Determination of the biaxial strain in the (10-10) plane that yields a target mean nearest-neighbour distance in SiC (P6_3mc)

For SiC (P6_3mc), the biaxial strain in the (10-10) plane is sought at which the mean nearest-neighbour distance comes to 1.8891 Å, with a tolerance of 0.0006 Å. The runs are PET-MAD-S 1.6 calculations performed in UPET 0.3.1. Only the settings -1, -0.5, 0, +0.5 and +1 % are accessible to the calculations.

The first run, at 0 %, gives 1.8859 Å. The current value is too low. It is known that stretching a crystal usually moves its atoms apart. The search therefore moves to +0.5 %, which yields 1.8874 Å. From a linear estimate based on the last two runs, the target lies at about +1.07 %. The next run is therefore made at +1 %, the nearest available setting, and gives 1.8890 Å. This run satisfies the target of 1.8891 Å: +1 % gives 1.8890 Å. The search required three runs.